At which share of Ni replaced by Pd does the volume per atom of FeNi3 (Cu3Au type) reach 13.19 Å³, within 0.10 Å³? Calculations with EAM in LAMMPS answer this. The choice of setting is restricted to 0, 16.7, 66.7, 83.3 and 100 %.

At 100 %, the first result is 14.03 Å³.

The first run used an extreme setting and gave a value that is too high, which leaves settings on one side only. The next is 83.3 %, giving 13.69 Å³.

The last two runs, joined by a straight line, reach the target at about 59 %. The run at 66.7 %, the nearest setting, yields 13.26 Å³.

This meets the target within the tolerance, and no further runs are needed.